### Finding the strain along [010] under uniaxial stress that gives Si7Ge3Sn4 (Imm2) a chosen volume per atom

Using r2SCAN in VASP 6.6.1, we look for the strain along [010] under uniaxial stress that brings the volume per atom of Si7Ge3Sn4 (Imm2) to 24.545 Å³, within 0.010 Å³. We treat the settings as a discrete list: 0, +0.5, +1 and +1.5 %. A run at any value outside this list is not possible.

We start with 0 % and obtain 24.478 Å³.

The last value is too low, and stretching a crystal usually gives it more volume. So we step to +1 %, where the calculation returns 24.611 Å³.

A straight line through the last two runs reaches the target at about +0.50 %. The nearest available setting is +0.5 %, which gives 24.546 Å³.

The result matches 24.545 Å³ within the tolerance, which ends the search.